The aim is a mean nearest-neighbour distance of 2.4750 Å for AlNi (CsCl type), within 0.0040 Å, by changing the shear strain between [110] and [001]. Each setting was calculated with HSE06, using the unnamed code. Since the calculations can only be done at 0, +1.5, +3 and +4.5 %, the question really comes down to which of these settings gets closest.

Starting at 0 %, the value is 2.4827 Å. Starting at an extreme setting has a useful consequence here: the value was too high, so every remaining candidate lies on the same side. The next run used +1.5 % and returned 2.4652 Å. Neither 0 % nor +1.5 % gives a value within the tolerance, although the target of 2.4750 Å lies between their results and they are adjacent settings. The closest is 0 %, with 2.4827 Å. A linear estimate places the target at about +0.7 %.